For WMo2 (CdI2 type), the biaxial strain in the (0001) plane is varied until the mean nearest-neighbour distance comes to 2.7126 Å within 0.0040 Å. Runs use VASP with r2SCAN. Only the settings 0, +1.2, +2.4 and +3.6 % are available for runs.

At 0 %, the first calculation gives 2.7352 Å. Result of the first run, at the edge of the range: too high. The search therefore moves to the only side left and runs +1.2 %, obtaining 2.7100 Å. With this result inside the tolerance, the search for 2.7126 Å is complete. Interpolated setting for exactly 2.7126 Å: about +1.08 %.